# Finding a crystal with a set maximum gap near the Fermi level among gallium-doped crystals

The target is a maximum gap near the Fermi level of 2.447 eV, within 0.100 eV. The candidates are 11 gallium-doped crystals. Each run uses PBEsol in Quantum ESPRESSO 7.5 on one candidate.

The following table gives the distance to the site's neighbours of each candidate. The values come from earlier calculations.

```
candidate   crystal structure                      defect  mean distance to neighbours (Å)
Na2GeO3                Cmc2_1  Ga-doped, cell of 36 atoms                           1.8473
Si                    diamond  Ga-doped, cell of 54 atoms                           2.3744
ZnCdSiGeO6                 R3  Ga-doped, cell of 40 atoms                           1.9782
Si4SnC5                  P3m1  Ga-doped, cell of 30 atoms                           2.0421
ScN                  P6_3/mmc  Ga-doped, cell of 32 atoms                           2.1361
BeF2                   P6_222  Ga-doped, cell of 27 atoms                           1.9708
Sc2AlInN4                Pmm2  Ga-doped, cell of 32 atoms                           2.2241
In2CdO4                spinel  Ga-doped, cell of 28 atoms                           1.9461
In2Ge2O7                 C2/m  Ga-doped, cell of 33 atoms                           1.8351
Ge2SiN4                 I-42d  Ga-doped, cell of 28 atoms                           1.9104
GeO2                 P4_2/mnm  Ga-doped, cell of 24 atoms                           1.9528
```

For gallium-doped crystals, earlier results link distance to the site's neighbours and maximum gap near the Fermi level. A higher value of one mostly comes with a lower value of the other. The choice of candidates follows this. A first calculation for Ga-doped GeO2 yields a maximum gap near the Fermi level of 1.784 eV. This result is too low. A crystal with a smaller distance to the site's neighbours is therefore next. This is Ga-doped Na2GeO3, with a distance to the site's neighbours of 1.8473 Å. It gives 2.953 eV. A linear estimate from the last two results gives a distance to the site's neighbours of about 1.8930 Å. The closest remaining candidate is Ga-doped Ge2SiN4, with 1.9104 Å. Its result is 2.448 eV. The target of 2.447 eV is reached within the tolerance. This crystal is the answer, found after three runs.